Among 15 crystals of space group R32, we look for a shear modulus of 16.1 GPa, within 3.0 GPa, by computing one candidate at a time with SevenNet-0 in SevenNet 0.13.0. Earlier calculations provide the volume per atom of each candidate, listed in the following table.

\begin{tabular}{lr}
\hline
candidate & volume per atom (Å³) \\
\hline
RbZn2BCl2O3 & 22.523 \\
GaBiO3 & 13.253 \\
ZnSiO3 & 9.155 \\
RbZn2BBr2O3 & 24.616 \\
Ba3Cu3SiGe2 & 26.588 \\
CoNi2Rh3 & 12.748 \\
YAlO3 & 11.699 \\
ScInO3 & 12.666 \\
LuYO3 & 14.294 \\
Co5Pd & 11.783 \\
CdSnS3 & 22.892 \\
TiAlO3 & 9.713 \\
ScIn3O6 & 12.981 \\
Co2NiRh3 & 12.718 \\
Zr3Nb3Hg2 & 20.413 \\
\hline
\end{tabular}

The choice of candidates follows a trend seen in earlier results for crystals of space group R32. In these, a larger volume per atom usually comes with a lower shear modulus.

For TiAlO3, the first candidate, the calculation gives 96.1 GPa. This is too high, so we turn to a crystal with a larger volume per atom: RbZn2BBr2O3, with a volume per atom of 24.616 Å³, gives 10.9 GPa. A straight line through the last two results puts the target at a volume per atom of about 23.706 Å³. Of the remaining candidates, CdSnS3 comes closest (22.892 Å³) and gives 14.1 GPa. This crystal is therefore the one we look for, and the search ends.